# Reaching a target mean nearest-neighbour distance in Cr3Si (Pm-3n) by adjusting the pressure

For Cr3Si (Pm-3n), the aim is a mean nearest-neighbour distance of 2.2743 Å, within 0.0020 Å. The pressure is varied, and each setting is calculated with SCAN in VASP 6.6.1. Calculations are available only at 0, 4, 8 and 16 GPa.

The search begins at 0 GPa, which yields 2.2947 Å.

Because pressure usually brings the atoms closer together, the search can respond to a value that is too high in a definite way. It continues with 8 GPa. That run gives 2.2738 Å. This meets the target of 2.2743 Å within the tolerance. Two runs were needed in total.